# Finding the biaxial strain in the (001) plane that gives GeC7 (P-43m) the wanted volume per atom

Using UPET 0.3.1 with PET-MAD-S 1.6+D3(BJ), I searched for the biaxial strain in the (001) plane at which the volume per atom of GeC7 (P-43m) comes to 7.13 Å³, within 0.01 Å³. The settings we could run are -1, -0.5, 0, +0.5 and +1 %. Nothing in between was computed.

Starting point 0 %, result 7.11 Å³. The value so far is too low. Since stretching a crystal usually gives it more volume, the next run goes to +1 %, which gives 7.22 Å³. Target is somewhere between 0 % and +1 %. Next run at +0.5 %: 7.16 Å³. Between 0 % and +0.5 % there is no other setting, and the target of 7.13 Å³ sits between their results. Neither is within the tolerance. The nearer one is 0 %, giving 7.11 Å³. Drawing a straight line between the two gives about +0.20 % for the target.

Here are all the runs described above, in the order they were made.

\begin{tabular}{lr}
\hline
strain (\%) & volume per atom (Å³) \\
\hline
0 & 7.11 \\
1 & 7.22 \\
0.5 & 7.16 \\
\hline
\end{tabular}